For YAlO3 (P3m1), the pressure is sought at which the lattice parameter a equals 3.3096 Å to within 0.0009 Å. The calculations employ PET-OMAD-S+D3(BJ) and were run in UPET. Runs are possible at 0, 2, 4 and 6 GPa and at no other settings.

The initial run was made at 4 GPa and produced 3.2971 Å. Because pressure usually shortens the lattice parameters, a value that is too low indicates which side of the range to pursue. The run at 0 GPa was chosen on that basis and yields 3.3091 Å. The tolerance is met, and the search is accordingly closed.